At what biaxial strain in the (0001) plane does the effective hole mass of Mg5Hg3SeS7 (P3m1) reach 0.424 mₑ, to within 0.004 mₑ? This question is addressed here by calculations with rSCAN in VASP 6.6.1. Prior to these calculations, all structures were relaxed with r2SCAN. The set of settings at which calculations were possible is limited to -2, -1, 0, +1 and +2 %.

A first run is made at 0 %, giving 0.465 mₑ.

This value is too high. Since a single run does not indicate in which direction to proceed, a second calculation is made at +1 %, which yields 0.444 mₑ.

On a linear estimate from the last two points, the target should be reached at roughly +2.0 %. At +2 %, the nearest setting available, the calculation gives 0.425 mₑ.

With this result inside the tolerance, the search is complete after three runs.

The runs described above are collected in the following table, in the order in which they were carried out.

| strain (%) | hole mass (mₑ) |
|---|---|
| 0 | 0.465 |
| 1 | 0.444 |
| 2 | 0.425 |